**Screening of crystals that contain lutetium for a chosen density**

Among 15 crystals that contain lutetium, one with a density of 10.068 g/cm³, within 0.200 g/cm³, was sought by calculating candidates in sequence with ABINIT and PBEsol.

The mean atomic mass of each candidate is already known and is listed below.

| candidate | structure | mean atomic mass (u) |
|---|---|---|
| LuAlO3 | P3m1 | 50 |
| Lu2ZrB6 | R-3m | 56 |
| LuGaO3 | cubic perovskite | 59 |
| LuY | CsCl type | 132 |
| LuY | WC type | 132 |
| LuB2 | P6/mmm | 66 |
| LuYAl2O6 | R3 | 41 |
| NaLiLu2O4 | I-4m2 | 55 |
| LuTaO4 | I4_1/amd | 70 |
| LaLuAl2O6 | Imm2 | 46 |
| LuYSc2O6 | R3 | 45 |
| LuAl2InO6 | R3 | 44 |
| LuNiSb | half-Heusler | 118 |
| LuH2 | fluorite | 59 |
| LuScAl2O6 | Imm2 | 37 |

Earlier results show a tendency among crystals that contain lutetium: a higher mean atomic mass mostly goes with a higher density. This served as a guide for the choice.

A first calculation for NaLiLu2O4 gave 7.590 g/cm³. This is too low, so I turned to a crystal with a higher mean atomic mass: LuNiSb, whose mean atomic mass is 118 u. It gave 10.013 g/cm³. With this result inside the tolerance, this crystal is the one sought, found after two runs.